**The maximum zone-centre phonon frequency without LO shift of crystals that contain niobium and the search for a prescribed value**

The aim is to identify, among 11 crystals that contain niobium, one with a maximum zone-centre phonon frequency without LO shift of 903 cm⁻¹ within 20 cm⁻¹. The candidates are calculated one after the other with MACE-MPA-0+D3(BJ) in MACE 0.3.16.

For all candidates the mean atomic mass is known in advance. The values are given in the following table.

```
candidate	structure	mean atomic mass (u)
Nb2PbSb2O9	I4/mmm	55.8
Sr2NbBiO6	I4/m	57.3
NaLiTaNbS6	R3	49.6
Y3NbO7	Pnma	42.9
Li2TaNbO6	P4/mmm	38.4
NaNbS3	R3c	42.4
TaNbP2	Imm2	84.0
NbCuS3	R3c	50.5
Mg4NbAlO8	I-4	24.7
NaLiTaNbO6	R3	40.0
TaNbAl2O8	P2	38.0
```

Earlier results for crystals that contain niobium show that those with a higher mean atomic mass mostly have a lower maximum zone-centre phonon frequency without LO shift. This is used to guide the choice of candidates.

The calculation is first performed for TaNbP2, yielding a maximum zone-centre phonon frequency without LO shift of 336 cm⁻¹. To raise the result, a crystal with a lower mean atomic mass is required, and Y3NbO7, with 42.9 u, is selected. It gives 858 cm⁻¹. A straight line through the last two points meets the target at a mean atomic mass of about 39.4 u. The candidate nearest to this among those left is NaLiTaNbO6 (40.0 u), which gives 912 cm⁻¹. The result lies within the tolerance of the target, so this is the crystal that was looked for, and the search is concluded after three runs.